# Selection from crystals of two elements by density

The search covers 13 crystals of two elements, with a target density of 11.537 g/cm³ and a tolerance of 0.500 g/cm³. The density of one candidate at a time is calculated with PBE in the unnamed code. The candidates and their known mean atomic mass are as follows.

| candidate | structure | mean atomic mass (u) |
|---|---|---|
| SrRe | CsCl type | 136.9 |
| Si3S2 | P-3m1 | 29.7 |
| AlCu6 | R-3 | 58.3 |
| BaTe | zinc blende | 132.5 |
| Sc5S | P-6m2 | 42.8 |
| W3C2 | P-3m1 | 115.1 |
| W3Bi | P6_3/mmc | 190.1 |
| EuH4 | P6/mmm | 31.2 |
| W2Cl3 | P6/mmm | 94.8 |
| LiTi | CsCl type | 27.4 |
| Sb2Br3 | R-3m | 96.6 |
| GeCl3 | ReO3 type | 44.7 |
| InP2 | R-3m | 58.9 |

Among crystals of two elements, those with a higher mean atomic mass have mostly had a higher density in earlier results, and the search uses this as a guide.

First, W2Cl3 is calculated. Its density is 5.962 g/cm³.

This is below the target, so the next candidate has a higher mean atomic mass: SrRe, with a mean atomic mass of 136.9 u. It gives 9.450 g/cm³.

The value lies below the target, so W3Bi, whose mean atomic mass is higher at 190.1 u, is calculated next. It gives 15.493 g/cm³.

The search ends without a match. From the results so far and the rule that guided the search, the wanted crystal should have a mean atomic mass between 136.9 u and 190.1 u, but none of the untried candidates lies in that interval. The closest result was that of SrRe, at 9.450 g/cm³.